It is to be determined at which biaxial strain in the (001) plane the mean nearest-neighbour distance of ZrFe2 (cubic Laves) reaches 2.567 Å, within 0.002 Å. This is answered by calculations with EAM in LAMMPS. Calculations can be performed only at -1.5, -1, -0.5 and 0 %.

Starting at 0 %, the first result is 2.579 Å. The next setting is -1 %, since the value so far is too high and stretching a crystal usually moves its atoms apart. The run with -1 % returns 2.555 Å. A straight line through the last two runs reaches the target at about -0.50 %. The nearest available setting, -0.5 %, is used next and gives 2.567 Å. The target is thereby met within the tolerance, so no further runs are made.